Among 14 crystals with the half-Heusler structure, the workflow searches for one with a longitudinal speed of sound of 5.2 km/s within 0.1 km/s. The longitudinal speed of sound is obtained from LDA calculations in GPAW 26.7.0, one candidate at a time.

For each candidate, the mean nearest-neighbour distance is already known from previous calculations and is listed below.

<table>
<tr><th>candidate</th><th>mean nearest-neighbour distance (Å)</th></tr>
<tr><td>YCdPb</td><td>2.959</td></tr>
<tr><td>CaLiBi</td><td>3.057</td></tr>
<tr><td>HfPdGe</td><td>2.604</td></tr>
<tr><td>TiNiSi</td><td>2.368</td></tr>
<tr><td>MgNiP</td><td>2.378</td></tr>
<tr><td>HfNiSi</td><td>2.459</td></tr>
<tr><td>ZrPtGe</td><td>2.633</td></tr>
<tr><td>TiRhSb</td><td>2.608</td></tr>
<tr><td>LiAlGe</td><td>2.560</td></tr>
<tr><td>ScRhSe</td><td>2.582</td></tr>
<tr><td>ZrAlAu</td><td>2.687</td></tr>
<tr><td>HfPtSi</td><td>2.599</td></tr>
<tr><td>TiIrSb</td><td>2.622</td></tr>
<tr><td>ScRhS</td><td>2.516</td></tr>
</table>

For crystals with the half-Heusler structure, earlier results indicate that the longitudinal speed of sound is mostly lower where the mean nearest-neighbour distance is larger. The search uses this to decide which candidate to try.

1. The first crystal to be calculated is YCdPb, and the result is 2.9 km/s.
2. The last result falls short of the target, so HfPtSi is calculated next, with a smaller mean nearest-neighbour distance of 2.599 Å. It gives 4.8 km/s.
3. By a straight line through the two latest results, the target lies near a mean nearest-neighbour distance of 2.523 Å. So next is ScRhS, at 2.516 Å: 5.7 km/s.
4. The last two results, joined by a straight line, meet the target at a mean nearest-neighbour distance of about 2.562 Å. Of the remaining crystals, LiAlGe (2.560 Å) is closest. It gives 6.3 km/s.
5. Contrary to the rule of thumb, LiAlGe lies further from the target than the previous candidate. This shows that the mean nearest-neighbour distance is not the only factor, and the search goes on. Because the value is too high, the search turns to ScRhSe, which has a larger mean nearest-neighbour distance (2.582 Å). The calculation gives 5.2 km/s.

That meets the target of 5.2 km/s within the tolerance, and the search stops after five runs.